**Debye temperature of crystals of space group F-43m: screening for a target value**

Which of 13 crystals of space group F-43m has a Debye temperature of 334.8 K, within 10.0 K? The Debye temperature is calculated with SevenNet-0 in SevenNet, one candidate at a time.

For reference, the volume per atom of each candidate, known from previous calculations, is tabulated here.

```
candidate    volume per atom (Å³)
BeWO4                       20.71
Be4CdCu                     10.48
GaInSb2                     33.28
ZnAl4CdO8                   10.33
TaMnAlCo                    13.35
TiNbRhMo                    15.92
MnIn4FeO8                   13.59
V4FeS8                      17.01
V4GaTe8                     27.45
BaSrHfTiO6                  13.57
SiPbO4                      25.04
SnSiO4                      22.84
MgZnIn4N4F4                 14.63
```

In earlier results for crystals of space group F-43m, the Debye temperature is mostly lower where the volume per atom is larger. This was taken as a guide for the search among crystals of space group F-43m. For BaSrHfTiO6, taken first, the Debye temperature is found to be 521.2 K. To bring the value down, SiPbO4 is calculated (volume per atom 25.04 Å³, larger): 217.0 K. The target corresponds, by a straight line through the two latest results, to a volume per atom of about 20.60 Å³. BeWO4 is closest at 20.71 Å³. It gives 330.9 K. The crystal sought is therefore this one. No further candidates were examined.